We want the mean nearest-neighbour distance of Al4Ga3As5P2 (Cm) at 2.408 Å, within 0.002 Å. Calculations with GFN1-xTB in tblite tell us which biaxial strain in the (010) plane achieves this. The answer has to come from a fixed set of settings, because runs are possible only at -3, -2, -1 and 0 %.

Our first setting is −3 %. It gives 2.373 Å. The last value is too low, and stretching a crystal usually moves its atoms apart. So we step to −2 %, where the calculation returns 2.383 Å. A straight line through the last two runs reaches the target at about +0.5 %. The nearest available setting is 0 %, which gives 2.408 Å. That value lies close enough to the target, 2.408 Å, and we stop after three runs.

Here are all the runs from this section, in the order we carried them out.

| strain (%) | mean nearest-neighbour distance (Å) |
|---|---|
| −3 | 2.373 |
| −2 | 2.383 |
| 0 | 2.408 |